This search sought the biaxial strain in the (001) plane giving CsPbF3 (cubic perovskite) a band gap of 2.574 eV, within 0.010 eV. All runs used LDA with Quantum ESPRESSO 7.5. The calculations used structures relaxed beforehand with PBEsol. Runs were possible only at -1.5, -0.75, 0, +0.75 and +1.5 %.

Run 1 was made at 0 % and gave 2.544 eV.

Since the result was too low and the direction was not yet known, a run at -0.75 % was added. It returned 2.455 eV.

The last step went the wrong way, so the next run was at +0.75 %, on the other side. It gave 2.576 eV.

This was within the tolerance, and the search for 2.574 eV ended after three runs.